Matching a target density within crystals of space group P-6m2 that contain nitrogen

Calculations with PET-OMat-S in UPET 0.3.1 are used, one candidate at a time, to find which of 12 crystals of space group P-6m2 that contain nitrogen reaches a density of 13.696 g/cm³, allowing 0.400 g/cm³. The following table lists the candidates with the mean atomic mass of each, taken as known.

| candidate | mean atomic mass (u) |
|---|---|
| ZrGeN2 | 48.0 |
| Nb3VN4 | 48.2 |
| Mg2CrMoN4 | 31.6 |
| TiNb3C2N2 | 47.3 |
| TaCrN2 | 65.2 |
| Ta4RuN5 | 89.5 |
| Ti2Ta2VN5 | 57.9 |
| Mn2In2N3Cl3 | 48.8 |
| Ti2CN | 30.4 |
| Ta5MoN6 | 90.4 |
| Nb5C2N3 | 53.1 |
| Al5GaN6 | 24.1 |

Earlier results for crystals of space group P-6m2 that contain nitrogen show that those with a higher mean atomic mass mostly have a higher density, and this guides the choice of candidates.

The crystal Nb5C2N3 comes first, and its density turns out to be 7.743 g/cm³. Since the result lies below the target, the next candidate should have a higher mean atomic mass. The crystal Ta4RuN5, with 89.5 u, gives 13.663 g/cm³. This meets the target of 13.696 g/cm³ within the tolerance, so this crystal is the match, after two runs.